**Selecting from crystals of four elements by band gap**

One candidate at a time, the band gap of 13 crystals of four elements is calculated with r2SCAN in GPAW until one lies within 0.200 eV of 1.099 eV.

Each candidate's formation energy, known from earlier calculations, appears in the following table.

\begin{tabular}{lrr}
\hline
candidate & structure & formation energy (eV/atom) \\
\hline
ScTi2AgO6 & I-42m & -2.8162 \\
Ti3TaNb2C6 & P2/m & -0.9169 \\
GaIn3Te2S2 & F222 & -0.3920 \\
TiWSiC & R3m & -0.3577 \\
GaTlAsP & Pmm2 & -0.1643 \\
Al6Sb2As3P & Pm & -0.4885 \\
ZnAlGaS4 & I-4 & -1.0673 \\
Hf2TaNbC4 & C2/m & -0.9601 \\
Pt2WSnS8 & C2/m & -0.4340 \\
Y2Sc3InN6 & C2/m & -1.6950 \\
CsMo2BiO8 & P-3m1 & -2.0495 \\
ScHfW2Mo2 & Imm2 & -0.0638 \\
ZrHf2TiO8 & P-42m & -3.6386 \\
\hline
\end{tabular}

The choice draws on earlier results for crystals of four elements: those with a higher formation energy mostly show a smaller band gap.

The first candidate is GaIn3Te2S2, with a band gap of 0.187 eV. Too low. Next comes ZnAlGaS4, whose formation energy is lower, at −1.0673 eV/atom, and its result is 3.481 eV. The last two results, joined by a straight line, point to a formation energy near −0.5790 eV/atom. Next is Al6Sb2As3P, whose formation energy of −0.4885 eV/atom is closest, and it gives 1.096 eV. Here the search stops, since this crystal meets the target within the tolerance.